Which of 11 films with (100) faces has a surface energy of 1.228 J/m² within 0.030 J/m²? The surface energy is calculated with SevenNet-l3i5+D3(BJ) in SevenNet, one candidate at a time.

From earlier calculations, the candidates have the following mean nearest-neighbour distances.

| candidate | crystal structure | film | mean nearest-neighbour distance (Å) |
|---|---|---|---|
| Cd3Br4F2(100) | I4/mmm | 16.2 Å | 2.44 |
| Cs2NbCuSe4(100) | Fddd | 7.2 Å | 2.69 |
| GeSnO4(100) | P-42_1m | 9.3 Å | 1.91 |
| SiGeO4(100) | Pmn2_1 | 8.3 Å | 1.76 |
| Ca2As(100) | I4/mmm | 9.2 Å | 2.97 |
| In3As2P(100) | C2 | 12.6 Å | 2.59 |
| LaClO(100) | P4/nmm | 4.1 Å | 2.51 |
| BaTa2O6(100) | Pbam | 12.2 Å | 2.01 |
| Bi2SeO2(100) | I4/mmm | 3.9 Å | 2.31 |
| LaCuSeO(100) | P4/nmm | 4.0 Å | 2.36 |
| LiBeP(100) | P4/nmm | 9.0 Å | 2.26 |

Among films with (100) faces, a larger mean nearest-neighbour distance has mostly gone with a lower surface energy in earlier results. The choice is guided by this.

The search begins with Bi2SeO2(100), with a surface energy of 0.632 J/m². The value falls short of the target, so GeSnO4(100), with a smaller mean nearest-neighbour distance of 1.91 Å, comes next and gives 1.208 J/m². It is thus the crystal sought, identified after two runs.